Target strain normal to the plane of Zn2NCl (R3m) and the biaxial strain in the (0001) plane that yields it

Using CP2K with PBE+D3, we locate the biaxial strain in the (0001) plane at which Zn2NCl (R3m) reaches a strain normal to the plane of -1.0 % to within 0.1 %. The available settings are limited to -2, -1, +1 and +2 %.

The search begins at +2 %, which gives -1.2 %.

So far the result is too low. From physics, a crystal that is stretched in a plane usually gets thinner across it. This points to +1 %, and the run gives -0.6 %. The search ends without a match. The neighbouring settings +1 % and +2 % bracket the target of -1.0 %, yet both results lie outside the tolerance. +2 % comes closest, at -1.2 %, and a straight line between the two results crosses the target near +1.7 %.